**Selecting from films with (010) faces by ionisation energy**

We search 11 films with (010) faces for one with an ionisation energy of 5.00 eV to within 0.05 eV. Candidates are calculated one after another using PBEsol in VASP. As a starting point, the table below gives the band gap of each candidate, taken from earlier calculations.

| candidate | crystal structure | film | band gap (eV) |
|---|---|---|---|
| Y2Sc3N5(010) | Immm | 4.6 Å | 0.4 |
| Ga3InAs2P2(010) | Cm | 10.0 Å | 0.8 |
| AlB3As2P2(010) | Cm | 6.8 Å | 0.3 |
| Pb5Te3Se2(010) | C2/m | 12.6 Å | 0.9 |
| Al3GaSb3P(010) | Cm | 8.5 Å | 0.7 |
| ZnCdSeS(010) | Pmc2_1 | 21.1 Å | 1.2 |
| Cd2SeS(010) | Pmc2_1 | 21.9 Å | 0.9 |
| AlGaS3(010) | Cc | 9.6 Å | 2.1 |
| GaCuTeSe(010) | Cc | 8.2 Å | 1.0 |
| AlBN2(010) | Pmc2_1 | 15.0 Å | 2.1 |
| Al2Se3(010) | Cc | 6.7 Å | 1.9 |

Among films with (010) faces, a larger band gap has mostly gone together with a higher ionisation energy in earlier results, and the choice of candidates is guided by this. We start with Pb5Te3Se2(010), which gives 4.51 eV. With the result below the target, we continue with ZnCdSeS(010), whose band gap is larger at 1.2 eV. It gives 5.63 eV. A straight line through the last two results puts the target at a band gap of about 1.0 eV. Of the crystals left, GaCuTeSe(010) comes nearest, with 1.0 eV, and gives 5.03 eV. With this result, the crystal sought has been found, after three runs in total.